For NiBiO3 (R3c), the question was at which biaxial strain in the (0001) plane its volume per atom would equal 11.10 Å³, within 0.01 Å³. It was answered with PBEsol calculations run in VASP 6.6.1. The settings open to the runs were limited to -0.8, 0, +0.8 and +1.6 %.

A first run was made at +0.8 %, giving 11.18 Å³. At this point the result was too high. It is known that stretching a crystal usually gives it more volume, so the search moved to -0.8 %. This gave 11.02 Å³. The straight line through the two latest points met the target at about 0.00 %. At 0 %, the nearest available setting, the result was 11.10 Å³. The run at 0 % gave 11.10 Å³, close enough to 11.10 Å³, so no further runs were made. The search took three runs.

The runs described above are collected in the table below, in the order in which they were performed.

```
strain (%)  volume per atom (Å³)
0.8                        11.18
-0.8                       11.02
0                          11.10
```